# Electron affinity of Mg4I5Br3 (single layer) as a function of biaxial strain in its plane

The biaxial strain in its plane is sought at which the electron affinity of Mg4I5Br3 (single layer) comes to 2.778 eV, to within 0.020 eV. Runs use PBEsol with GPAW. Before these calculations, all structures had been relaxed with PBE. The answer is limited to the computed settings, which are 0, +1.5, +3 and +4.5 %.

The first run, at 0 %, gives 2.742 eV.

A value below the target at the end of the range leaves only one direction open. The run with +3 % comes next and gives 2.958 eV.

The results at 0 % and +3 % enclose the target, so the search continues at +1.5 %, with 2.843 eV.

Settings 0 % and +1.5 % are adjacent and their results enclose the target of 2.778 eV. Neither lies within the tolerance, so the search ends without a match. The nearest result is 2.742 eV, from 0 %. Interpolating linearly gives about +0.5 %.